Screening of films that contain oxygen by electron affinity

This search looked among 12 films that contain oxygen for one with an electron affinity of 5.2 eV, within 0.1 eV, calculating one candidate after another with HSE06+D3(BJ) in VASP 6.6.1. The crystal structures had been relaxed with PBEsol beforehand. For each candidate the band gap was known from earlier calculations, as listed in the following table.

```
candidate,crystal structure,film,band gap (eV)
Sn3S2O4(001),–,"8 Å, S at the surface",1.73
In2O3(0001),P3_121,9.8 Å,1.78
Gd2O3(0001),P-3m1,17.5 Å,5.28
MgO(11-20),wurtzite,6.6 Å,4.56
MgSnO2(010),P2_1/m,5.3 Å,2.28
Zn5S3O2(110),–,"10 Å, O at the surface",2.50
SiO2(0001),P3_121,12.7 Å,5.55
Ag8SO3(111),–,"11 Å, S at the surface",1.75
Ga2O3(100),–,"12 Å, Ga at the surface",4.05
SnO2(0001),P3_121,10.4 Å,3.38
Ag2O(111),–,"11 Å, O at the surface",1.50
Sn3Se2O4(001),–,"8 Å, Se at the surface",1.38
```

Earlier results for films that contain oxygen showed that those with a larger band gap mostly had a smaller electron affinity. This guided the choice of candidates.

The search began with MgSnO2(010), which gave 2.8 eV. This was too low, so a crystal with a smaller band gap came next: Ag2O(111), whose band gap was 1.50 eV. It gave 4.2 eV. Too low, so the search moved to a smaller band gap, choosing Sn3Se2O4(001) at 1.38 eV. It gave 5.1 eV. This one fell within the tolerance and was taken as the result of the search for 5.2 eV.